At which strain along [001] under uniaxial stress does the density of HfO2 (P4_2/nmc) reach 10.400 g/cm³, within 0.008 g/cm³? This is answered with PET-OMat-S calculations in UPET. The available settings are -1, -0.5, 0, +0.5 and +1 %. Runs at other values are not possible.

Starting at 0 %, the value comes out as 10.358 g/cm³.
Current value: too low. Because stretching a crystal usually lowers its density, the search moves toward −0.5 %. Result: 10.398 g/cm³.
This is within the tolerance, so the search stops here.